Which of 9 crystals that contain cobalt has a formation energy of −0.8145 eV/atom, within 0.0300 eV/atom? The formation energy is calculated for one candidate at a time with LDA in Quantum ESPRESSO 7.5.

The table below lists the mean nearest-neighbour distance of each candidate, taken from earlier calculations.

```
candidate	mean nearest-neighbour distance (Å)
CoNiRuSi6 (P3m1)	2.298
ZrCo6Si5Ge (P6mm)	2.338
InCoCuPd (F-43m)	2.592
AlCo2Ge2 (P-3m1)	2.351
Al2Co (Cmmm)	2.446
TiVCo2Si2 (P2_1/m)	2.316
FeCo2Si (Heusler)	2.376
CaZrCo5Ni5 (Cmm2)	2.383
NbCoSi (half-Heusler)	2.396
```

Earlier results for crystals that contain cobalt show that those with a larger mean nearest-neighbour distance mostly have a higher formation energy. The next candidate is chosen with this in mind.

The first calculation is for CaZrCo5Ni5. Its formation energy comes out as −0.0636 eV/atom. The last result exceeds the target, so TiVCo2Si2 is calculated next, with a smaller mean nearest-neighbour distance of 2.316 Å. It gives −0.8099 eV/atom. This crystal is the one that was looked for, so the search ends here.